This section determines the shear strain between [110] and [001] at which BP (zinc blende) has a band gap of 0.859 eV, within 0.020 eV, using AM05 in SIESTA. Only the following settings are available for the runs: 0, +1.5, +3 and +4.5 %.

A first run at +3 % results in 0.994 eV.

This is above the target, and one run does not show which way to go, so a second run is made at +1.5 %. It gives 1.102 eV.

Drawing a straight line through the last two results puts the target near +4.9 %, so the next run is at +4.5 %. It gives 0.856 eV.

That is close enough to 0.859 eV, so the search stops after three runs.

The table below gives every run in the order of execution.

```
strain (%)  band gap (eV)
3                   0.994
1.5                 1.102
4.5                 0.856
```